Worked example: choosing from crystals of space group I-4m2 by maximum zone-centre phonon frequency without LO shift

Among 13 crystals of space group I-4m2, which one has a maximum zone-centre phonon frequency without LO shift equal to 674 cm⁻¹, to within 20 cm⁻¹? We answer this by calculating the maximum zone-centre phonon frequency without LO shift of candidates in turn, using r2SCAN in VASP.

The table lists the candidates together with their mean atomic masses, which are already known.

```
candidate	mean atomic mass (u)
Si2Pb	87.79
In3As2N	84.72
In2H2C	48.73
AlIn4Sb5	109.51
Ga3Sb2As	87.94
Al3As2P	43.63
Ga2InN3	49.38
AlIn4P5	64.11
Mg4CdSe3S2	51.07
Cd2HgS3	86.93
AlIn4As5	86.09
NbGaO4	37.77
Al2GaSb3	81.49
```

We are guided by earlier results for crystals of space group I-4m2: within this group, a higher mean atomic mass mostly goes with a lower maximum zone-centre phonon frequency without LO shift.

The first candidate is Si2Pb, whose maximum zone-centre phonon frequency without LO shift comes out at 420 cm⁻¹. Too low, so a lower mean atomic mass is wanted. We take AlIn4P5 (64.11 u), which yields 414 cm⁻¹. Against expectation, AlIn4P5 moves us away from the target, so the mean atomic mass alone cannot guide the choice. We go on. To bring the value up, we move to Al3As2P, whose mean atomic mass of 43.63 u is lower. Its result is 435 cm⁻¹. Since the value is too low, we choose NbGaO4, with a lower mean atomic mass of 37.77 u, and obtain 679 cm⁻¹. This is the crystal we were looking for, so the search ends here.